This entry searches 11 crystals that contain germanium for a minimum direct gap of 2.04 eV, allowing a deviation of 0.10 eV. Each candidate is calculated separately with HSE06@PBE in GPAW. These calculations start from structures that had been relaxed with rev-vdW-DF2.

As a guide, the table below gives the mean atomic mass, which is known for every candidate:

| candidate | structure | mean atomic mass (u) |
|---|---|---|
| CaGeCl4 | P4/nmm | 42.4 |
| GeSnO2 | Pmm2 | 55.8 |
| GeSnF4 | P4/nmm | 44.6 |
| Y2Ge2O5 | P-3m1 | 44.8 |
| GeSn3S4 | Cm | 69.6 |
| Ge4Te3S | Pm | 88.2 |
| Ge3SnI8 | P3m1 | 112.6 |
| MgGeO2 | Pnma | 32.2 |
| GeBi3SbS7 | P3m1 | 87.1 |
| GeBiSbTe4 | P2_1/m | 130.5 |
| GeSnPI | Pmn2_1 | 87.3 |

For crystals that contain germanium, previous results indicate that the minimum direct gap is mostly smaller where the mean atomic mass is higher. The choice of the next candidate is based on this trend.

The first candidate is GeBiSbTe4, for which the minimum direct gap comes out as 0.67 eV. As the result falls short of the target, the next candidate should have a lower mean atomic mass. Ge4Te3S, with 88.2 u, gives 0.68 eV. A lower mean atomic mass is called for, as the last value was too low. For GeSnO2, with a mean atomic mass of 55.8 u, the calculation gives 1.20 eV. The value lies below the target. The search therefore turns to MgGeO2, whose mean atomic mass of 32.2 u is lower, and obtains 1.98 eV. Its value lies within the tolerance, and this crystal is accordingly the one that was sought. The search required four runs.